## Search for a wanted ionisation energy among films that contain arsenic

This memo describes a search among 16 films that contain arsenic for a crystal whose ionisation energy is 4.93 eV, within 0.06 eV. Each candidate is calculated in turn with PBE in GPAW. From earlier calculations, the mean nearest-neighbour distance is already known for each candidate. The values are as follows.

```
candidate,crystal structure,film,mean nearest-neighbour distance (Å)
AlGa2Sb2As(100),Imm2,8.6 Å,2.58
GaInBiAs(11-20),R3m,8.9 Å,2.60
Ga4InAs5(100),Imm2,6.2 Å,2.51
Ga3Sb2As(010),Imm2,19.3 Å,2.56
GaAlAs2(100),C2,14.2 Å,2.47
GaBAs2(11-20),R3m,7.5 Å,2.17
NaMgAs(001),P4/nmm,21.6 Å,2.83
Ga2BAs3(100),Imm2,5.7 Å,2.22
GaIn2Sb2As(11-20),P3m1,6.7 Å,2.67
TaAs(100),I4_1md,3.5 Å,2.54
Ga5SbAs4(010),Cm,6.2 Å,2.51
Ga3As2P(11-20),P3m1,7.9 Å,2.43
CaAl2GaAs(11-20),P3m1,8.5 Å,2.66
GaInSbAs(11-20),P3m1,8.7 Å,2.57
Al2In3As4P(010),Cm,8.4 Å,2.49
Al2GaAsP2(010),Imm2,5.9 Å,2.38
```

The selection is guided by a trend seen in earlier results for films that contain arsenic: a larger mean nearest-neighbour distance mostly comes with a lower ionisation energy.

Starting with GaIn2Sb2As(11-20), the calculated ionisation energy is 4.74 eV.

The result is below the target. We therefore move to a crystal with a smaller mean nearest-neighbour distance, namely AlGa2Sb2As(100) (2.58 Å), which gives 4.70 eV.

Contrary to the rule of thumb, AlGa2Sb2As(100) moved the result further from the target. This shows that the mean nearest-neighbour distance is not all that matters. We continue. Since the value is too low, the next choice is Ga4InAs5(100), with a smaller mean nearest-neighbour distance of 2.51 Å. The result is 5.01 eV.

A straight line through the last two results puts the target at a mean nearest-neighbour distance of about 2.53 Å. Of the candidates left, TaAs(100) comes nearest, at 2.54 Å, and it gives 4.90 eV.

This crystal meets the requirement, and the search ends here.